For Si4GeC5 (I-4m2), the biaxial strain in the (001) plane is sought at which the mean nearest-neighbour distance equals 1.9285 Å within a tolerance of 0.0010 Å. The calculations use PBE in VASP. At settings other than 0, +0.8, +1.6 and +2.4 %, no runs could be done.

The first run, at 0 %, gives 1.9077 Å.
The current result is too low, and stretching a crystal usually moves its atoms apart. This fixes the side on which the next setting is chosen. At +0.8 % the calculation gives 1.9145 Å.
By a linear estimate based on the last two runs, the target lies at about +2.45 %. The next run is therefore at +2.4 %, with the result 1.9282 Å.
The deviation from the target is now within the tolerance, and the search is concluded.